**A crystal with a set volume per atom among crystals that contain selenium**

Which of 11 crystals that contain selenium has a volume per atom of 27.248 Å³, within 0.500 Å³? The volume per atom is calculated with revTPSS in VASP 6.6.1, one candidate at a time.

For guidance, the mean atomic mass of each candidate is given here.

\begin{tabular}{lr}
\hline
candidate & mean atomic mass (u) \\
\hline
CuSe (rock salt) & 71.3 \\
LiAgSe (half-Heusler) & 64.6 \\
CuSe (zinc blende) & 71.3 \\
Hg4Te3Se (P-43m) & 158.0 \\
BeCd4Te3Se2 (Cm) & 99.9 \\
Ge4Se3S (P4/mmm) & 69.9 \\
PbSe (rock salt) & 143.1 \\
LiTiSe2 (P-3m1) & 53.2 \\
BiSbSe3 (Cc) & 113.5 \\
CdPb4Te4Se (R3m) & 153.1 \\
Cd3Te2Se (P-3m1) & 111.9 \\
\hline
\end{tabular}

Within crystals that contain selenium, earlier results indicate that the volume per atom is mostly larger where the mean atomic mass is higher. This guides which candidate comes next. The search starts with CuSe (zinc blende), which gives 20.063 Å³. This is too low, so the next candidate has a higher mean atomic mass: BiSbSe3, at 113.5 u. It gives 27.459 Å³. This is the crystal the search was looking for.